For NbRu3 (Cu3Au type), the question is which pressure yields a density of 11.19 g/cm³, within 0.02 g/cm³. The answer is sought through MACE-MPA-0 calculations performed with MACE. Results can be obtained at 0, 2.5, 5, 7.5 and 10 GPa. Intermediate or additional settings are not available.

The search begins at 0 GPa, which gives 10.91 g/cm³. At this stage the result is too low. It is known that pressure raises the density. The search therefore moves to 2.5 GPa, where the value is 11.02 g/cm³. From the last two runs, a linear estimate puts the target at approximately 6.4 GPa. The nearest setting that can be used is 7.5 GPa, which gives 11.23 g/cm³. Since the target falls between the values at 2.5 GPa and 7.5 GPa, the next run is made at 5 GPa, between them, and yields 11.13 g/cm³. The search ends without a suitable setting. Settings 5 GPa and 7.5 GPa are adjacent and bracket the target of 11.19 g/cm³, but both results fall outside the tolerance. Of the two, 7.5 GPa comes closest, at 11.23 g/cm³. A straight line between them would meet the target near 6.5 GPa.